We asked at which strain along [001] under uniaxial stress the maximum atomic spin moment of NbIr2RuO8 (Cmm2) reaches 0.37 μB, to within 0.03 μB, and answered this with PBE calculations in VASP. Only the settings -1.6, -0.8, 0, +0.8 and +1.6 % are accessible in these calculations.

A first run at 0 % gives 0.43 μB. This lies above the target. To learn in which direction the value changes, a second run was made at -1.6 %, giving 0.00 μB. Now the target is enclosed by the runs at -1.6 % and 0 %, and the next run is placed between them, at -0.8 %. It gives 0.35 μB. This is within the tolerance of the target, and the search ends here. Between the runs, an interpolated estimate for exactly 0.37 μB is about -0.600 %.

To make the procedure easier to follow, the runs described above are listed here in the order they were made.

```
strain (%)	max. spin moment of an atom (μB)
0	0.43
-1.6	0.00
-0.8	0.35
```